**How biaxial strain in the (001) plane controls the in-plane stress of WSi2 (I4/mmm)**

At what biaxial strain in the (001) plane does the in-plane stress of WSi2 (I4/mmm) reach -11.11 GPa, within 1.00 GPa? Calculations with PBEsol in VASP 6.6.1 answer this. The choice of settings is fixed. Calculations can be done at -2, -1, +1 and +2 %, and at no other values.

The first run, at +1 %, gives 5.07 GPa. We know that more stretching needs more tensile stress. The current value is too high. This points to -1 % as the next setting. The result is -5.67 GPa. Next comes a linear estimate. The last two runs point to about -2.0 %. At -2 %, the closest setting, the result is -11.69 GPa. That is close enough to -11.11 GPa. The search stops after three runs.